Question: which of 8 crystals of space group Cmmm that contain sulfur has a maximum zone-centre phonon frequency without LO shift of 379.80 cm⁻¹, within 8.00 cm⁻¹? The maximum zone-centre phonon frequency without LO shift is calculated for one candidate at a time with SevenNet-l3i5 in SevenNet. Earlier calculations give the following mean nearest-neighbour distance for the candidates.

| candidate | mean nearest-neighbour distance (Å) |
|---|---|
| ZrSiS4 | 2.3851 |
| HfTi2Pb3S9 | 2.4982 |
| Ta2S5 | 2.3829 |
| TaCrS4 | 2.3384 |
| TaInS2O2 | 2.1743 |
| Cd3SnS4 | 2.7635 |
| Zn3SnS4 | 2.5813 |
| VCrS4 | 2.2951 |

Among crystals of space group Cmmm that contain sulfur, those with a larger mean nearest-neighbour distance have mostly had a lower maximum zone-centre phonon frequency without LO shift in earlier results. The choice follows this trend. Starting with VCrS4, the maximum zone-centre phonon frequency without LO shift comes out as 435.64 cm⁻¹. The result is too high. The next candidate is Ta2S5, with a larger mean nearest-neighbour distance of 2.3829 Å. It gives 375.83 cm⁻¹. That matches the target within tolerance. The search ends with this crystal.